Which of the 10 crystals of space group P4/mmm has a volume per atom of 15.02 Å³, to within 0.30 Å³? Calculations with PBE+U in VASP answer this, taking one candidate at a time. The following table gives the known mean atomic mass of all candidates.

```
candidate    mean atomic mass (u)
Sr4Co3ReO12                 45.27
Eu2In8Ir                   128.61
LaPd2As2                   100.32
SrCo7O9                     37.89
Sr2GdMn3O8                  44.66
KSr2V3O10                   32.95
BaZr2SnO6                   53.45
Ba2ErNi3O8                  53.29
BaPrMn2O6                   48.41
CsTa3Mn2O10                 59.10
```

For crystals of space group P4/mmm, earlier results indicate that the volume per atom is mostly larger where the mean atomic mass is higher. The search uses this as a guide. Run 1: BaPrMn2O6, 12.26 Å³. Since the value lies below the target, CsTa3Mn2O10 is chosen for its higher mean atomic mass of 59.10 u. It yields 14.93 Å³. This is the crystal sought. The search is complete after two runs.